The strain along [100] under uniaxial stress required for the mean nearest-neighbour distance of TaNbMo2 (P2/m) to reach 2.7715 Å, within a tolerance of 0.0010 Å, is located by a series of PET-MAD-S 1.6 runs in UPET 0.3.1. Only the settings 0, +1.2, +2.4 and +3.6 % were accessible to the calculations.

A value of 2.7786 Å results from the initial calculation at 0 %. The value from the first run at an extreme setting was found to be too high, which left settings on one side only. +1.2 % was taken next and gave 2.7713 Å. The result falls within the tolerance, and the search was terminated at this point.